Calculations with LDA in CP2K, done one candidate at a time, were used to find which of 12 films that contain manganese has a net spin moment per atom of 0.78 μB, within 0.06 μB. Geometries come from an earlier relaxation with PBE.

Earlier calculations give the following densities of states near the Fermi level for the candidates:

| candidate | crystal structure | film | DOS within 0.2 eV of the Fermi level (states/eV per atom) |
|---|---|---|---|
| MnTe2(001) | – | 8 Å, Mn at the surface | 0.42 |
| MnNi(110) | P4/mmm | 10.2 Å | 0.66 |
| MnB(001) | Pnma | 6.2 Å | 0.80 |
| MnNiP(010) | Pnma | 6.9 Å | 0.76 |
| CaMnBi2(100) | P4/nmm | 4.6 Å | 0.73 |
| Mn2FeSn(100) | Ama2 | 8.6 Å | 0.98 |
| MnZn3(111) | Cu3Au type | 8.8 Å | 0.54 |
| MnSi(001) | P2_13 | 9.1 Å | 0.61 |
| Mn2FeGe(100) | Ama2 | 4.2 Å | 0.97 |
| MnSn2Te6(001) | – | 8 Å, Sn at the surface | 0.51 |
| Mn2CoSi(110) | F-43m | 4.0 Å | 0.78 |
| MnNi2Ge(110) | Heusler | 4.1 Å | 0.68 |

The choice is guided by earlier results for films that contain manganese, where a higher density of states near the Fermi level mostly came with a larger net spin moment per atom.

Mn2FeSn(100) first: 2.25 μB. Since the value is too high, a lower density of states near the Fermi level is needed. MnSi(001), with 0.61 states/eV per atom, gives 0.81 μB. This crystal meets the target within the tolerance. Total: two runs.